The aim is to find which of 10 crystals of three elements has a transverse speed of sound of 1.2 km/s, within 0.1 km/s. The transverse speed of sound is calculated for one candidate at a time with CHGNet 0.3.0 in the chgnet package. The candidates and their mean nearest-neighbour distances, taken from earlier calculations, are as follows.

| candidate | structure | mean nearest-neighbour distance (Å) |
|---|---|---|
| TaWO5 | Amm2 | 1.93 |
| In2MoO6 | P4_2/mnm | 1.99 |
| AlIn3N4 | R3m | 2.07 |
| SnSO | P2_13 | 2.33 |
| ZnCd3Te4 | P-43m | 2.76 |
| CoCO3 | R-3c | 1.47 |
| Cs2NiF6 | Fm-3m | 2.12 |
| MnCuSb | half-Heusler | 2.63 |
| MgTiO3 | Imma | 1.98 |
| Re2MoO9 | Cmmm | 1.90 |

In selecting candidates, use was made of the observation that crystals of three elements with a larger mean nearest-neighbour distance mostly have a lower transverse speed of sound, according to earlier results.

Starting with MgTiO3, the calculated value is 4.8 km/s. Since the result is too high, ZnCd3Te4 is chosen next for its larger mean nearest-neighbour distance of 2.76 Å. Its calculated value is 0.7 km/s. A straight line through the last two results puts the target at a mean nearest-neighbour distance of about 2.66 Å. Of the remaining candidates, MnCuSb comes nearest, with 2.63 Å, and gives 1.2 km/s. Its value lies within the tolerance, and it is thus the crystal sought.